**Finding the strain along [010] under uniaxial stress that gives Si4Ge5Sn (Cm) a target minimum direct gap**

The minimum direct gap of Si4Ge5Sn (Cm) should come to 0.473 eV, within 0.006 eV. Runs with PBEsol in GPAW search for the strain along [010] under uniaxial stress that gives it. The only available settings are -1.5, -0.75, 0, +0.75 and +1.5 %.

The search starts at 0 %, which gives 0.502 eV. That is too high, and one run does not show which way to go, so a second run follows at −1.5 %: 0.435 eV. A straight line through the two latest runs hits the target at about −0.65 %. At −0.75 %, the nearest available setting, the result is 0.472 eV. The result is within tolerance, which ends the search after three runs.